Among 12 crystals that contain zinc, I looked for a band gap of 0.704 eV to within 0.080 eV, calculating one candidate at a time with vdW-DF3-opt1 in Quantum ESPRESSO. The atomic positions and cells had been relaxed with r2SCAN before I ran these calculations. I started from the known mean atomic mass of each candidate:

<table>
<tr><th>candidate</th><th>mean atomic mass (u)</th></tr>
<tr><td>Cu2ZnSnSe4 (I-42m)</td><td>78.4</td></tr>
<tr><td>ZrZnCu2Se4 (I-42m)</td><td>74.9</td></tr>
<tr><td>ZnSnP2 (I-42d)</td><td>61.5</td></tr>
<tr><td>ZnCu2GeSe4 (I-42m)</td><td>72.6</td></tr>
<tr><td>ZnSnSb2 (I-42d)</td><td>106.9</td></tr>
<tr><td>HfZnCu2Se4 (I-42m)</td><td>85.9</td></tr>
<tr><td>ZnCu2GeSe2S2 (Pmn2_1)</td><td>60.9</td></tr>
<tr><td>MgZnS2 (R3m)</td><td>38.5</td></tr>
<tr><td>ZnSnAs2 (I-42d)</td><td>83.5</td></tr>
<tr><td>ZnS (R3m)</td><td>48.7</td></tr>
<tr><td>MgZnTe2 (R3m)</td><td>86.2</td></tr>
<tr><td>ZnCu2PbSe4 (I-42m)</td><td>89.4</td></tr>
</table>

Earlier results for crystals that contain zinc show that those with a higher mean atomic mass mostly have a smaller band gap, and I used this to guide my choice.

First up is MgZnS2, with a band gap of 2.295 eV. Since the value is too high, I chose ZrZnCu2Se4, with a mean atomic mass of 74.9 u, which is higher. The result is 0.747 eV. That value is what I was looking for, so the search ends with this crystal.